Which biaxial strain in the (010) plane gives HfAlGaMoO8 (Cm) the mean nearest-neighbour distance we want?

For HfAlGaMoO8 (Cm), which biaxial strain in the (010) plane gives a mean nearest-neighbour distance of 1.849 Å, within 0.001 Å? I find out by running PET-MAD-S 1.6 calculations in UPET. Runs are available at -2.4, -1.2, 0, +1.2 and +2.4 % and at no other setting.

Starting at 0 %, I obtain 1.845 Å.

The current result is too low. I use the fact that stretching a crystal usually moves its atoms apart to choose the side, and run +1.2 %. The result is 1.849 Å.

This is within the tolerance of the target, so I stop here after two runs.